This section follows a search for the biaxial strain in the (0001) plane that brings the volume per atom of HfWN2 (P-6m2) to 10.61 Å³, with a tolerance of 0.03 Å³, based on r2SCAN runs in VASP 6.6.1. Runs are available at -2.4, -1.2, 0, +1.2 and +2.4 % and at no other settings, which means the setting in question can only be one of these.

The initial run is made at +1.2 % and gives 10.92 Å³.

It is known that stretching a crystal usually gives it more volume. With the current value too high, this pointed the search toward 0 %, and the run there gave 10.78 Å³.

A straight line through the last two runs reaches the target at about -1.5 %, so the nearest available setting, -1.2 %, is taken next and gives 10.62 Å³.

Since the value is within the tolerance, the search ends at this run, having used three runs in total.